Among 10 point defects in crystals that contain copper, a crystal with a defect formation energy of 0.358 eV, within 0.070 eV, is sought. Candidates are calculated one after another with PBEsol, using VASP.

The table below lists the maximum shift of a host atom of each candidate, as obtained in earlier calculations.

```
candidate,crystal structure,defect,max. shift of a host atom (Å)
SrTiCuH6,F-43m,"Ti-on-Sr antisite, cell of 36 atoms",0.321
Al3Ni2Cu,Cmmm,"Cu vacancy, cell of 23 atoms",0.111
AlCoCu,P3m1,"Co vacancy, cell of 26 atoms",0.146
CrCuS2,R3m,"Cr vacancy, +3% biaxial strain in the (0001) plane, cell of 27 atoms",0.292
Cu7AgO4,R-3m,"Cu vacancy (site 2 of 3), cell of 23 atoms",0.103
LaCuO2,R-3m,"La vacancy, cell of 31 atoms",0.320
ZnCuSe2,R3m,"Se vacancy (next to 3 Cu and 1 Zn), cell of 27 atoms",0.607
AlCu,P4/mmm,"Al vacancy, cell of 31 atoms",0.098
CuPd3,I4/mmm,"Pd-on-Cu antisite, cell of 32 atoms",0.031
ZnCu2GeS4,I-42m,"S vacancy, cell of 31 atoms",0.717
```

In earlier results for point defects in crystals that contain copper, the defect formation energies and maximum shifts of a host atom mostly rise together: a larger maximum shift of a host atom goes with a higher defect formation energy. The search draws on this. Beginning with the Pd-on-Cu antisite in CuPd3, the calculation yields a defect formation energy of 0.075 eV. As the value is too low, a candidate with a larger maximum shift of a host atom is selected, namely the Cu vacancy in Cu7AgO4, with 0.103 Å. Its result is 0.601 eV. From the last two results, a straight line gives a maximum shift of a host atom of about 0.070 Å as the estimate for the target. The candidate closest to it among those remaining is the Al vacancy in AlCu (0.098 Å), for which the calculation gives 0.352 eV. This crystal is therefore the one sought, and the search ends here.